Using PBE in the unnamed code, we search for the thickness of a film with (110) faces that gives ZrSi2 (Fddd) a mean nearest-neighbour distance of 2.500 Å, within 0.002 Å. Calculations were possible only at 4.4, 6.6, 8.8 and 11 Å.

The search begins at 11 Å, with a result of 2.567 Å. Our first run used the outermost setting there is, and the value it gave is too high. That leaves just one side to explore, so we move on to 8.8 Å, which yields 2.552 Å. Still short of the target after a step in the right direction, we move on to 6.6 Å and get 2.504 Å. That moved in the right direction, though not far enough. The next run is further on, at 4.4 Å, with 2.500 Å. Since the result now agrees with the target within the tolerance, no further runs are needed.